For CoNi2Cu2 (R-3m), which biaxial strain in the (0001) plane brings the density to 9.164 g/cm³, within 0.009 g/cm³? Each trial is a PET-OMat-S calculation in UPET. The available settings are -1.5, -1, -0.5 and 0 %. There are no runs at any other setting.

The first run is at 0 % and gives 9.037 g/cm³. Current value: too low. The physics says that stretching a crystal usually lowers its density, so the next setting is -0.5 %, and it yields 9.099 g/cm³. A linear estimate from the last two runs gives about -1.02 %. The closest available setting is -1 %, and it gives 9.163 g/cm³. That is within the tolerance, so the search stops here.